Picking one of the crystals with the Heusler structure by its density

Which of 10 crystals with the Heusler structure has a density of 16.58 g/cm³, give or take 0.30 g/cm³? To answer this, we calculate the density of one candidate after another, using LDA in SIESTA 5.4.2. To guide the choice, the table below lists the mean atomic mass of each candidate, which is already known.

```
candidate  mean atomic mass (u)
LiGa2Rh                      62
TiInNi2                      70
LiGa2Ir                      85
Al2CoPt                      77
Mn2WSn                      103
HfAlPd2                     105
Ta2WMo                      160
LiGa2Co                      51
CsNa2Sb                      75
CsNa2P                       52
```

For crystals with the Heusler structure, earlier results suggest that a higher mean atomic mass mostly goes with a higher density. This trend helps us decide which candidate to try next.

1. Our first choice is TiInNi2. Its density is 8.68 g/cm³.
2. Since we are below the target, the next candidate should have a higher mean atomic mass. We choose Ta2WMo, whose mean atomic mass is 160 u, and get 16.56 g/cm³.

This is the crystal we wanted, found after two runs.